A crystal with a chosen bulk modulus among crystals that contain palladium

Which of 10 crystals that contain palladium has a bulk modulus of 177.4 GPa, within 4.0 GPa? Runs with PET-OMat-S in UPET test one candidate at a time. The candidates and their volume per atom, as known from earlier calculations, are as follows.

| candidate | structure | volume per atom (Å³) |
|---|---|---|
| Fe2NiPdPt2 | Cm | 13.05 |
| Co10NiPd | P3m1 | 11.27 |
| Mn2Pd | P-3m1 | 14.55 |
| Ni2PdRu2Si10 | R3m | 14.68 |
| Ni6PdPt | P4/mmm | 12.06 |
| TiPd3 | Cu3Au type | 15.09 |
| Y2CdPdSn4 | P4/mmm | 23.78 |
| LiMgPdSn | P-42m | 17.48 |
| Fe6CoPd | Amm2 | 12.25 |
| YPd4B | P6/mmm | 16.19 |

For crystals that contain palladium, earlier results link volume per atom and bulk modulus. A larger volume per atom mostly comes with a lower bulk modulus. The choice below follows this. First candidate: YPd4B. Its bulk modulus comes out at 137.3 GPa. The result is too low. Next is a crystal with a smaller volume per atom: Fe2NiPdPt2, with 13.05 Å³. It gives 159.6 GPa. Below the target. Next candidate: Ni6PdPt, with a smaller volume per atom of 12.06 Å³. Result: 196.6 GPa. A straight line through the last two results puts the target at a volume per atom of about 12.57 Å³. Of the candidates left, Fe6CoPd comes nearest with 12.25 Å³, and it gives 171.5 GPa. Status after four runs: no crystal found. The wanted volume per atom lies between 12.06 Å³ and 12.25 Å³, according to the data and the search rule. No candidate left to try has a volume per atom in this window. The closest result came from Fe6CoPd (171.5 GPa).